There are 12 crystals of four elements to choose from. We look for one with a maximum zone-centre phonon frequency without LO shift of 189 cm⁻¹, within 30 cm⁻¹, calculating one candidate at a time with PET-OMat-S in UPET.

The table below lists the mean atomic masses of the candidates, which are already known.

| candidate | structure | mean atomic mass (u) |
|---|---|---|
| B4SbAsP2 | R3m | 37.73 |
| GaInTeSe | Ima2 | 97.78 |
| NiMoSiGe | Pmm2 | 63.84 |
| Al4InAs2P3 | Cm | 46.55 |
| Al3CoNiCu | P4mm | 43.69 |
| CoCuBC | Amm2 | 36.33 |
| NiAuSnBi | P3m1 | 145.84 |
| ScAlCdCu | F-43m | 61.97 |
| HfTaVC3 | P-3m1 | 74.40 |
| Ga2In2SbAs3 | R3m | 89.45 |
| SrZrPI | R3m | 84.18 |
| Cu4BN2Cl | P4/mmm | 41.06 |

Among crystals of four elements, a higher mean atomic mass has in earlier results mostly gone together with a lower maximum zone-centre phonon frequency without LO shift. The search draws on this tendency.

Starting with ScAlCdCu, we obtain 279 cm⁻¹. The result exceeds the target. We therefore turn to HfTaVC3, whose mean atomic mass of 74.40 u is higher. Its value is 692 cm⁻¹. The result for HfTaVC3 moved away from the target, against the rule of thumb. The mean atomic mass is evidently not all that counts. The search continues. Since the value is too high, the next candidate should have a higher mean atomic mass. For Ga2In2SbAs3 (89.45 u), the result is 239 cm⁻¹. A linear estimate gives a mean atomic mass of about 91.11 u for the target. Of the candidates left, GaInTeSe lies closest, at 97.78 u. It gives 204 cm⁻¹. The result falls within the tolerance around the target. This crystal is therefore the one looked for, found after four runs.